We want to find the biaxial strain in the (001) plane at which the mean nearest-neighbour distance of TiNbN2 (C2/m) reaches 2.0879 Å, within 0.0020 Å. To answer this, we run calculations with PBEsol in VASP 6.6.1. The calculations are possible at -3, -2, -1 and 0 % and at no other setting.

We begin with a run at 0 %, which gives 2.1098 Å.

The current value is too high, and stretching a crystal usually moves its atoms apart. The next setting is therefore -2 %. It returns 2.0890 Å.

This lies within the tolerance of the target, so the search ends after two runs.